The pressure at which the lattice parameter c of Sn (I4_1/amd) reaches 3.1014 Å, within 0.0050 Å, is sought by calculations with PET-MAD-S 1.6 in UPET 0.3.1. Only the settings 0, 1.5, 3 and 4.5 GPa are available for runs.

At 0 GPa, a value of 3.1943 Å is obtained in the first run. The value obtained so far is too high. Since pressure usually shortens the lattice parameters, 1.5 GPa was run next, and 3.1587 Å was obtained. From a straight line through the two most recent results, the target is expected near 3.9 GPa. At 4.5 GPa, the closest available setting, 3.1038 Å is obtained. This lies within the tolerance of the target, and the search is stopped here.